The exercise asked which of 11 crystals that contain aluminium had a transverse speed of sound of 2.756 km/s, within 0.080 km/s. The transverse speed of sound was calculated with PET-OMAD-S in UPET 0.3.1, one candidate at a time. Before any runs were made, the mean atomic mass of every candidate was available, and the table listed it.

```json
[
  {"candidate": "Al6Se7", "structure": "P2_1/m", "mean atomic mass (u)": 55},
  {"candidate": "Li2Al2TeSe3", "structure": "C2", "mean atomic mass (u)": 54},
  {"candidate": "AlIn4As3P2", "structure": "Cm", "mean atomic mass (u)": 77},
  {"candidate": "AlIn5N6", "structure": "P3m1", "mean atomic mass (u)": 57},
  {"candidate": "Al2BAsP2", "structure": "I-4m2", "mean atomic mass (u)": 34},
  {"candidate": "YScAl2N4", "structure": "C2/m", "mean atomic mass (u)": 30},
  {"candidate": "Mg2AlGaAu4", "structure": "P-6m2", "mean atomic mass (u)": 117},
  {"candidate": "Al3Pd5", "structure": "Cmmm", "mean atomic mass (u)": 77},
  {"candidate": "Al2TeS2", "structure": "I4_1md", "mean atomic mass (u)": 49},
  {"candidate": "Al6Sb2AsP3", "structure": "P3m1", "mean atomic mass (u)": 48},
  {"candidate": "AlAgTe2", "structure": "I-42d", "mean atomic mass (u)": 98}
]
```

The choice was guided by earlier results for crystals that contain aluminium: among them, a higher mean atomic mass mostly came with a lower transverse speed of sound.

The search started with AlAgTe2. Its transverse speed of sound was 1.741 km/s.

Since the value was below the target, the search moved to a lower mean atomic mass with Al3Pd5, at 77 u, which gave 2.729 km/s.

The value was close enough to 2.756 km/s, and the search stopped with this crystal.